The search covers 16 indium-doped crystals and looks for a change in volume per atom of 2.9 %, allowing 0.2 %. Candidates are calculated singly with MACE-MPA-0+D3(BJ), using MACE. For each candidate, the distance to the site's neighbours is known from previous calculations. The values are as follows.

| candidate | crystal structure | defect | mean distance to neighbours (Å) |
|---|---|---|---|
| GeSnS4 | P3m1 | In-doped, cell of 24 atoms | 2.586 |
| WMoSe3S | P3m1 | In-doped, cell of 24 atoms | 2.655 |
| Al4Ga2P3N3 | P3m1 | In-doped, cell of 48 atoms | 2.454 |
| SiGe5 | P3m1 | In-doped, cell of 24 atoms | 2.580 |
| MgO | wurtzite | In-doped, cell of 36 atoms | 2.093 |
| ScTaSi2O8 | I-4m2 | In-doped, cell of 36 atoms | 1.987 |
| MgZnO2 | P4/mmm | In-doped, +3% biaxial strain in the (001) plane, cell of 32 atoms | 2.187 |
| ZnGeO3 | R-3 | In-doped, cell of 40 atoms | 2.149 |
| WMoSe2S2 | P3m1 | In-doped, cell of 24 atoms | 2.637 |
| TiSn3Se8 | P-3m1 | In-doped, cell of 36 atoms | 2.742 |
| ZnHg2Te3 | C2 | In-doped, cell of 24 atoms | 2.841 |
| Si3N4 | I-43d | In-doped, cell of 28 atoms | 2.080 |
| ZrHfO4 | Pban | In-doped, cell of 24 atoms | 2.132 |
| Ga4As3P | P3m1 | In-doped, cell of 32 atoms | 2.558 |
| ZnSnTe2 | R3m | In-doped, cell of 28 atoms | 2.780 |
| Si3Ge3N8 | R3 | In-doped, cell of 28 atoms | 2.088 |

For indium-doped crystals, a larger distance to the site's neighbours has mostly been found together with a smaller change in volume per atom in earlier results. The search uses this to decide which candidate to calculate next.

Beginning with In-doped ZnGeO3, the workflow obtains a change in volume per atom of 2.3 %. This is too low, so the next candidate should have a smaller distance to the site's neighbours. The choice is In-doped Si3N4, whose distance to the site's neighbours is 2.080 Å, and it gives 4.5 %. Following a straight line through the previous two results, the target should lie at a distance to the site's neighbours near 2.130 Å. Of the crystals not yet calculated, In-doped ZrHfO4 (2.132 Å) is closest, giving 2.2 %. Drawing a straight line through the two most recent results places the target near a distance to the site's neighbours of 2.116 Å. The nearest remaining crystal is In-doped MgO, at 2.093 Å, which yields 2.4 %. With the last result too low, In-doped Si3Ge3N8 is chosen next for its smaller distance to the site's neighbours of 2.088 Å. Its calculation gives 2.9 %. The result matches the target of 2.9 % within the tolerance, so the search stops with this crystal.